The aim is to find, among 12 crystals that contain titanium, one with an effective hole mass of 1.727 mₑ, within 0.050 mₑ. Candidates are calculated one after the other with LDA in SIESTA. The structures used here come from a prior relaxation with r2SCAN.

Earlier calculations give the band gap of each candidate:

```
candidate    structure  band gap (eV)
Zr3TiO8           Pmm2            2.6
ZrTiPb2O6         P4mm            1.7
TiSiO4          I4_1md            1.4
ZrHfTi2O8           P2            2.7
Ti4NiPt3Ge4        R3m            0.8
Ti3SnPb2O9      P4/mmm            1.3
TiSiO4           P-3m1            3.2
TiSiC2          P6_3mc            1.0
TiO2              Pbca            2.2
Y2Ti2O7           C2/m            3.8
Mg2TiSiO6           R3            3.4
TiSnPb2O6        Fm-3m            2.5
```

Earlier results for crystals that contain titanium show that those with a larger band gap mostly have a larger effective hole mass. This guides the choice of candidates.

1. For TiSiO4 (I4_1md), the first candidate, the effective hole mass is 1.544 mₑ.
2. This is too low, so the next candidate has a larger band gap: ZrTiPb2O6, with 1.7 eV. It gives 0.528 mₑ.
3. The result for ZrTiPb2O6 runs against the expected trend. The band gap does not fully determine the outcome. Further candidates follow. Since the value is below the target, the search moves to a larger band gap. Y2Ti2O7, at 3.8 eV, yields 1.753 mₑ.

This matches 1.727 mₑ within the tolerance. The search ends here.